**Strain along [100] under uniaxial stress required for a target transverse strain in CoNi2Cu3Sn2 (Pm)**

At which strain along [100] under uniaxial stress does the transverse strain of CoNi2Cu3Sn2 (Pm) reach -0.5 %, within 0.1 %? This is answered with PBEsol calculations in VASP. The available settings are limited to -3, -1.5, +1.5 and +3 %.

First run, at -3 %: 1.1 %. The value is too high. Since a crystal that is stretched in one direction usually shrinks across it, the next setting is -1.5 %, which gives 0.5 %.

A straight line through the last two runs reaches the target at about +1.0 %. The nearest available setting, +1.5 %, gives -0.5 %. This meets the target of -0.5 % within tolerance, so no further runs are needed.